**A search among crystals that contain nitrogen for a wanted value of minimum optical phonon frequency**

The question is which of 13 crystals that contain nitrogen has a minimum optical phonon frequency of 105 cm⁻¹, within 5 cm⁻¹. The minimum optical phonon frequency was calculated for one candidate at a time, with r2SCAN in the unnamed code.

Each candidate's mean atomic mass, which was available beforehand, is given below.

| candidate | mean atomic mass (u) |
|---|---|
| Zn2GaPN4 (I-4) | 36 |
| CuCSN (R3m) | 30 |
| In3AsN2 (I-4m2) | 75 |
| InNi3N (Pm-3m) | 61 |
| Al3AsN2 (I-4m2) | 31 |
| InN (wurtzite) | 64 |
| ZnSnN2 (I-42d) | 53 |
| HfSi3Ge2N8 (Cc) | 37 |
| Si2N2O (Cmc2_1) | 20 |
| GaN (wurtzite) | 42 |
| GaIn3N4 (P3m1) | 59 |
| Sc2AlGaN4 (I-4) | 30 |
| Y3InN (Pm-3m) | 79 |

Earlier results for crystals that contain nitrogen show that those with a higher mean atomic mass mostly have a lower minimum optical phonon frequency, and this is used to guide the choice of candidates. For the first candidate, GaN, the minimum optical phonon frequency comes out as 143 cm⁻¹. The value is too high. Moving to a higher mean atomic mass, the next candidate was GaIn3N4, with 59 u, and it gave 66 cm⁻¹. Draw a straight line through the last two points. It reaches the target at a mean atomic mass of roughly 50 u. ZnSnN2, at 53 u, is the closest match left. It gives 141 cm⁻¹. After three runs, the search has not found a suitable crystal. The results and the guiding rule place the wanted mean atomic mass between 53 u and 59 u, yet no candidate left to try lies in that interval. The nearest value came from ZnSnN2, with 141 cm⁻¹.